Search among crystals of space group R-3m for a wanted maximum zone-centre phonon frequency without LO shift

We searched 10 crystals of space group R-3m for one with a maximum zone-centre phonon frequency without LO shift of 369 cm⁻¹, within 20 cm⁻¹, calculating the maximum zone-centre phonon frequency without LO shift of each candidate in turn with SevenNet-l3i5 in SevenNet.

The table below gives the bulk modulus for each candidate, taken from calculations made earlier.

```
candidate   bulk modulus (GPa)
Al2Co3Cu3               177.73
Al4CuRu                  93.03
Al4InN5                 259.44
LiAlTe2                  36.38
Ti4AlMo2Sn              147.35
Hf4TiN5                 259.59
SiGe5N8                 230.56
Zr4GeO10                227.71
Al2Cu3Ru3               163.27
Sc3AlCu2O8              127.59
```

The choice of the next candidate followed earlier results for crystals of space group R-3m, in which a higher bulk modulus was mostly accompanied by a higher maximum zone-centre phonon frequency without LO shift. The calculation for the first candidate, Zr4GeO10, gave 599 cm⁻¹. That was too high, so a crystal with a lower bulk modulus came next: Ti4AlMo2Sn, whose bulk modulus was 147.35 GPa. It gave 368 cm⁻¹. With this result close enough to 369 cm⁻¹, the search among the crystals was complete.